Which of 12 crystals of space group Immm has a volume per atom of 19.5 Å³, within 0.7 Å³? Candidates are run in turn with PBE in VASP 6.6.1. The mean atomic mass is already known for all candidates and is listed as follows.

```
candidate  mean atomic mass (u)
OsTe                      158.9
Be2Si                      15.4
In2Ge2O3                   60.4
Cd3SnO                     94.4
Ge                         72.6
ScB2Sb3                    72.0
YSe2                       82.3
La3LuO2                   103.9
ScGa2N3                    37.7
Li2H3                       3.4
ZnS                        48.7
Sn                        118.7
```

The choice of candidates follows a trend seen earlier for crystals of space group Immm. Where the mean atomic mass is higher, the volume per atom is mostly larger as well.

First candidate: Li2H3. Calculated volume per atom: 7.1 Å³.

The value falls short of the target. Next is ScB2Sb3, which has a higher mean atomic mass (72.0 u). Result: 28.3 Å³.

Fitting a straight line to the last two results gives a mean atomic mass near 43.5 u. ZnS, with 48.7 u, is closest among those left and returns 18.1 Å³.

Linear estimate from the last two points: mean atomic mass about 51.9 u. The closest remaining candidate is In2Ge2O3, at 60.4 u, which yields 20.1 Å³.

In2Ge2O3 meets the target with 20.1 Å³, after four runs.